# Finding the pressure that gives SrSiSb (R3) a chosen lattice parameter a

This section searches for the pressure that gives SrSiSb (R3) a lattice parameter a of 10.2521 Å, within 0.0060 Å, using PBEsol in the unnamed plane-wave code. The available settings are 0, 0.5, 1 and 1.5 GPa. Calculations at any other setting cannot be requested.

A first run at 0 GPa yields 10.2969 Å. The current value is too high. Since pressure usually shortens the lattice parameters, the next setting has to lie on the side that corrects this, which is 0.5 GPa. It gives 10.2551 Å. Since this is close enough to 10.2521 Å, within the tolerance, no further runs are needed. The search took two runs in total.